Here is how I searched 12 crystals of space group P6/mmm for an elastic constant C33 of 167 GPa, within 10 GPa. The runs used PBEsol in VASP, one candidate at a time. Here is the mean nearest-neighbour distance of each candidate from earlier calculations.

| candidate | mean nearest-neighbour distance (Å) |
|---|---|
| LuYCo6B4 | 2.18 |
| FeB2 | 1.90 |
| Sc3HfB8 | 2.04 |
| LaRu3B2 | 2.33 |
| TaCu2 | 2.49 |
| CaPd5 | 2.71 |
| VGa2 | 2.54 |
| ThNi2 | 2.56 |
| LuCo3B2 | 2.18 |
| RhPb | 2.77 |
| CaSi2 | 2.60 |
| LaCu5 | 2.57 |

Among crystals of space group P6/mmm, a larger mean nearest-neighbour distance mostly goes with a lower elastic constant C33. That guides the choice here.

The first run was for LuYCo6B4. It gave an elastic constant C33 of 338 GPa. That is too high, so I picked a crystal with a larger mean nearest-neighbour distance: CaSi2, at 2.60 Å. It gave 82 GPa. The last two results, on a straight line, call for a mean nearest-neighbour distance near 2.46 Å. Among the remaining crystals, TaCu2 is closest with 2.49 Å. Its result was 390 GPa. A linear estimate from the last two results points to a mean nearest-neighbour distance near 2.57 Å. The closest remaining candidate is LaCu5 (2.57 Å). The result was 168 GPa. That matches 167 GPa within the tolerance. This is the one. It took four runs.